Exercise: find the strain along [11-20] under uniaxial stress for which the density of Hf (hcp) equals 13.24 g/cm³ to within 0.01 g/cm³. We use r2SCAN, as implemented in VASP. The calculations are limited to the settings -1, 0, +1 and +2 %.

A first calculation at +1 % yields 13.28 g/cm³.

The value so far is too high. We know that stretching a crystal usually lowers its density. This tells us which side to search. The next setting is +2 %, and it gives 13.22 g/cm³.

No available setting meets the tolerance. The target 13.24 g/cm³ falls between the results for +1 % and +2 %, which are neighbours. We report +2 % as the closest, giving 13.22 g/cm³. Linear interpolation puts the target near +1.7 %.